Calculations with LDA (VWN), performed in FLEUR MaX-R8.1 for one candidate at a time, are used to find which of 10 crystals that contain indium has a band gap of 0.47 eV to within 0.03 eV. All structures were first relaxed using PBE+D3(BJ), and the present calculations were performed on these relaxed structures. The following table gives the known mean atomic mass for every candidate.

| candidate | structure | mean atomic mass (u) |
|---|---|---|
| Ga2In2TeSe3 | P3m1 | 92 |
| InS | P-6m2 | 73 |
| GaInS2 | R3m | 62 |
| InSbSe3 | R3m | 95 |
| In4Se3S | Pm | 91 |
| GaInSe2 | P-6m2 | 86 |
| GaInTe2 | P-6m2 | 110 |
| InP | P4/nmm | 73 |
| GaInS2 | P-6m2 | 62 |
| GaInS2 | P6_3mc | 62 |

Earlier results for crystals that contain indium show that those with a higher mean atomic mass mostly have a smaller band gap. This guides the choice of candidates.

The first candidate is GaInS2 (P6_3mc), with a calculated band gap of 0.75 eV.

Since the result is too high, the search moves to a higher mean atomic mass. The candidate InS, whose mean atomic mass is 73 u, gives 0.49 eV.

It is thus the crystal that was sought, and the search ends here.